The target is a strain normal to the plane of -1.21 % (within 0.10 %) for TiS2 (CdI2 type). Calculations with PBE+D3(BJ) in GPAW locate the required biaxial strain in the (0001) plane. Runs are available at -3, -1.5, +1.5 and +3 % and at no intermediate values.

The first run, at -3 %, gives 1.24 %. Because a crystal that is stretched in a plane usually gets thinner across it, a result that is too high points to -1.5 % as the next setting. This run gives 0.61 %. The linear estimate from the last two runs is about +2.8 %. At +3 %, nearest to it, the result is -1.17 %. This lies within the tolerance of the target, so the search ends after three runs.